The strain along the line at right angles to a shortest lattice vector under uniaxial stress giving MgCdCl4 (single layer) an ionisation energy of 7.914 eV (within 0.006 eV) is sought. Each run uses PBEsol in GPAW 26.7.0. Runs are available only at -2, -1, 0, +1 and +2 %.

The first calculation, at 0 %, gives 7.926 eV. To see which way to go from a value that is too high, run at +1 %. It gives 7.950 eV. Wrong way. Try -1 %: 7.897 eV. Search ends without a match. The target, 7.914 eV, falls between the results for the adjacent settings -1 % and 0 %, and both miss the tolerance. 0 % comes closest with 7.926 eV. A straight line between them crosses the target near -0.4 %.